CHGNet 0.3.0 calculations in the chgnet package are used to find the strain along [100] under uniaxial stress at which the volume per atom of Ga8As5P3 (P2) equals 22.51 Å³ to within 0.01 Å³. Runs are available at -2.25, -1.5, -0.75 and 0 % and at no other settings.

At -1.5 %, the starting point, the calculation yields 22.44 Å³.
The value obtained so far is too low. Since stretching a crystal usually gives it more volume, the next run uses -0.75 %, which gives 22.46 Å³.
Since the last step helped but did not go far enough, we move on in the same direction to 0 %. The result is 22.51 Å³.
That is within the tolerance, and the search stops here, after three runs in total.